### Searching crystals that contain molybdenum for a wanted Fermi velocity

The question is which of 13 crystals that contain molybdenum has a Fermi velocity of 5.92 ×10⁵ m/s, within 0.20 ×10⁵ m/s. It is answered by calculating the Fermi velocity of the candidates one by one, with WC in PySCF 2.15.1. For the relaxation of the crystal structures, which was done before these calculations, PBEsol had been used.

The following table lists the mean atomic mass of each candidate, which is already known.

| candidate | structure | mean atomic mass (u) |
|---|---|---|
| MoP | NiAs type | 63 |
| MoP | zinc blende | 63 |
| MoP | rock salt | 63 |
| WMo | Cmmm | 140 |
| ZrMoN2 | P-6m2 | 54 |
| Mo2AsP | P-6m2 | 74 |
| MoSiC2 | P-4m2 | 37 |
| W3Mo | Cmmm | 162 |
| TaMo2 | I4/mmm | 124 |
| W2Mo | I4/mmm | 155 |
| MoP | P6_3/mmc | 63 |
| MoP | WC type | 63 |
| Al2PtMo | P4/mmm | 86 |

For crystals that contain molybdenum, the mean atomic mass and the Fermi velocity have mostly risen together in earlier results: a higher mean atomic mass went with a higher Fermi velocity. The next candidate is chosen on this basis.

The first candidate is MoSiC2, for which a Fermi velocity of 3.91 ×10⁵ m/s is obtained. This result is too low, so a crystal with a higher mean atomic mass is chosen next: Mo2AsP, whose mean atomic mass is 74 u. It gives 5.99 ×10⁵ m/s. This result lies within the tolerance, and the search among the crystals is stopped here after two runs.